# A target surface energy for MgSiN2 (Pna2_1) and the thickness of a film with (100) faces that yields it

Which thickness of a film with (100) faces gives MgSiN2 (Pna2_1) a surface energy of 2.037 J/m²? A result within 0.002 J/m² counts as a hit. Runs are made with PBEsol in VASP. Only a fixed set of settings is available. These are 5.3, 7.9, 10.6 and 13.2 Å.

We begin with 7.9 Å. This gives 2.006 J/m².

The value falls short of the target. A second run is needed to see the trend. At 13.2 Å we get 2.038 J/m². This result matches 2.037 J/m² within the tolerance. So the search is complete.